## Selection of a crystal from crystals of space group R32 that contain oxygen by its band gap

A crystal with a band gap of 1.81 eV, to within 0.20 eV, is to be found among 9 crystals of space group R32 that contain oxygen. Each candidate is calculated in turn with PBEsol in Quantum ESPRESSO. The following table lists the candidates together with their formation energy, taken from earlier calculations.

```
candidate      formation energy (eV/atom)
La2ZrPbO6                           -2.70
SrHfAl2O6                           -3.11
KLiTa2O6                            -2.71
RbBe2BO3F2                          -2.88
Ta2CuHgO6                           -1.93
CsLiNb2O6                           -2.41
CaZrFe2O6                           -2.23
GaInO3                              -1.73
Ca6Ti2ZnCoO12                       -2.75
```

The choice was guided by earlier results for crystals of space group R32 that contain oxygen, in which the band gap is mostly smaller where the formation energy is higher.

For the first candidate, CsLiNb2O6, a value of 1.52 eV is found. A crystal with a lower formation energy is required, as the last value is too low. La2ZrPbO6, whose formation energy is -2.70 eV/atom, yields 1.78 eV. The target of 1.81 eV is matched within the tolerance by this crystal, and the search was closed after two runs.